# Finding the share of N replaced by Se at which MgSiN2 (Pna2_1) reaches a target lattice parameter b

To find out at which share of N replaced by Se the lattice parameter b of MgSiN2 (Pna2_1) equals 6.5124 Å to within 0.0080 Å, a series of r2SCAN calculations was run in the unnamed plane-wave code. Only the settings 0, 3.12, 6.25 and 12.5 % were available for the runs.

Starting at 3.12 %, the calculation returns 6.4972 Å.

This value is lower than the target, and to find out which way to go a second run was made at 6.25 %, which gives 6.5167 Å.

That is within the tolerance, so this run concluded the search.

From interpolation between the runs, the setting that gives exactly 6.5124 Å is about 5.56 %.